**Searching among crystals that contain indium for a target band gap**

Out of 10 crystals that contain indium, we wanted the one whose band gap is 2.446 eV, give or take 0.100 eV. Each candidate was calculated in turn with PBE, using GPAW. The structures were not relaxed with the same method. That step had been done with PBEsol beforehand. Before starting, we already had the mean atomic mass for all candidates, given in the following table.

```
candidate	structure	mean atomic mass (u)
GaInCu2Te4	I-4	103
Ga2InP3	C222_1	58
GaInSbN	Pm	80
Y2GaInO6	P-6m2	46
In3SbAsP	Imm2	95
AlIn2Sb2P	I-4m2	89
AlInSbN	P3m1	69
Al2InAsP2	P3m1	51
ScGa2InO6	R3	40
LaIn3Si2	P6/mmm	90
```

A helpful pattern from earlier work on crystals that contain indium is that those with a higher mean atomic mass mostly have a smaller band gap. We can use that to decide which candidate to try.

1. The first candidate is Ga2InP3, and its band gap comes out at 1.359 eV.
2. This is less than the target, which points toward a lower mean atomic mass. ScGa2InO6, with 40 u, gives 2.861 eV.
3. A linear estimate from the last two runs gives a mean atomic mass of roughly 45 u. The nearest crystal still available is Y2GaInO6 (46 u), with a result of 2.395 eV.

This is close enough to the target of 2.446 eV, so the search ends here, after three runs.